For Cd3Te2Se (I-4m2), the pressure is sought that gives a density of 6.28 g/cm³, with a tolerance of 0.03 g/cm³. All runs use PBEsol in VASP. The protocol allows calculations at 0, 1.5, 3 and 4.5 GPa and at no intermediate or further settings.

The first run is made at 3 GPa and gives 6.13 g/cm³. At this stage the result is too low, and pressure raises the density. Setting 4.5 GPa is therefore run next. It gives 6.28 g/cm³. With this result inside the tolerance, the search is concluded.